To find which of 9 crystals that contain copper reaches a maximum zone-centre phonon frequency without LO shift of 189.1 cm⁻¹ within 20.0 cm⁻¹, the candidates are calculated one by one with SevenNet-l3i5 in SevenNet.

Listed below is the mean atomic mass of each candidate, which is already known.

| candidate | structure | mean atomic mass (u) |
|---|---|---|
| Co5Cu | C2/m | 59.70 |
| HfTiGaCuO6 | R3 | 45.56 |
| ScVCu2 | P4/mmm | 55.75 |
| BaCu3Ru4O12 | Im-3 | 46.21 |
| CuRu3 | P4/mmm | 91.69 |
| Cu5PdSn2 | Pmm2 | 82.70 |
| Ta2CuPt | P4/mmm | 155.13 |
| CoCu4Ag | Pm | 70.16 |
| Cu4NF | P-43m | 47.86 |

Among crystals that contain copper, a higher mean atomic mass has mostly gone with a lower maximum zone-centre phonon frequency without LO shift in earlier results, and the choice of candidates follows this. The first candidate is BaCu3Ru4O12, with a maximum zone-centre phonon frequency without LO shift of 508.8 cm⁻¹. The result is too high, so the next candidate should have a higher mean atomic mass: CuRu3, at 91.69 u, which gives 276.0 cm⁻¹. With the value too high, Ta2CuPt follows, having a higher mean atomic mass of 155.13 u. It gives 181.7 cm⁻¹. With this result inside the tolerance, the search among crystals ends after three runs.